At which thickness of a film with (11-20) faces does the ionisation energy of GaHgSbTe (R3m) come to 5.218 eV, within a tolerance of 0.020 eV? This is established through calculations with HSE06 using VASP. The crystal structures used in these calculations had previously been relaxed with r2SCAN. Only the settings 4.4, 6.6, 8.9 and 11.1 Å are accessible to calculation.

The starting point is 4.4 Å, which gives 5.470 eV. A result above the target at the outermost setting leaves only one direction open for the search. The calculation proceeds to 8.9 Å, which gives 5.219 eV. With this result the target of 5.218 eV is met within the tolerance, and the search is complete.